# Selecting from crystals of space group Imm2 by mean nearest-neighbour distance

Aim of this series: pick out, from 13 crystals of space group Imm2, a crystal with a mean nearest-neighbour distance of 1.97 Å within 0.03 Å, calculating one candidate at a time with PBE in VASP 6.6.1.

Listed below is the mean atomic mass of each candidate, known in advance.

| candidate | mean atomic mass (u) |
|---|---|
| Hf3Pb3N8 | 90.65 |
| Ga3Sb2P | 80.61 |
| HgPb2Te3 | 166.30 |
| MgHg2Te2Se | 126.61 |
| Zn2CoTe3 | 95.42 |
| Ta4Al7Co | 80.97 |
| Ga2In3P5 | 63.88 |
| Fe2CoNi | 57.33 |
| Na2La2Sb2O | 83.33 |
| Ga4InN5 | 46.37 |
| Ti2NbWO8 | 41.71 |
| ZrHfWN3 | 82.60 |
| NaLiC2 | 13.49 |

Previous results for crystals of space group Imm2 had shown that the mean nearest-neighbour distance was mostly larger where the mean atomic mass was higher. This was used to pick candidates.

First candidate: Fe2CoNi. Its mean nearest-neighbour distance came out as 2.47 Å.

The last result was above the target. Next was NaLiC2, chosen for its lower mean atomic mass of 13.49 u, and it gave 1.82 Å.

From a straight line through the last two points, the target lay at a mean atomic mass of about 23.61 u. Ti2NbWO8, at 41.71 u, was the closest match left, and it gave 1.99 Å.

That matched the target of 1.97 Å within the tolerance, and the search among crystals stopped here.